# Zn2CdHgTe4 (Cm): the biaxial strain in the (001) plane that gives the wanted band gap

The aim is a band gap of 0.360 eV for Zn2CdHgTe4 (Cm), within 0.002 eV. The biaxial strain in the (001) plane required is searched for with PBEsol in Quantum ESPRESSO 7.5. Calculations are available for -1, -0.5, 0, +0.5 and +1 % only.

At +0.5 %, the first run yields 0.312 eV.
With the value too low and only one run available, the direction is unknown. A second run is therefore made at -0.5 %, giving 0.359 eV.
This result lies within the tolerance, so no further runs are made.